Using MACE with MACE-MPA-0, runs for Mn3Co3Pt2 (P4mm) at different values of biaxial strain in the (001) plane are made until the volume per atom comes within 0.030 Å³ of 13.251 Å³. Of all possible settings, only -2, -1, 0, +1 and +2 % can be used in a run.

At 0 %, the first calculation returns 13.107 Å³.

Current result is too low, and stretching a crystal usually gives it more volume. That points to +2 %, which comes out at 13.351 Å³.

Fitting a straight line to the last pair of runs points to about +1.2 %. At +1 %, the nearest setting on offer, the result is 13.235 Å³.

Close enough to 13.251 Å³. Done after three runs.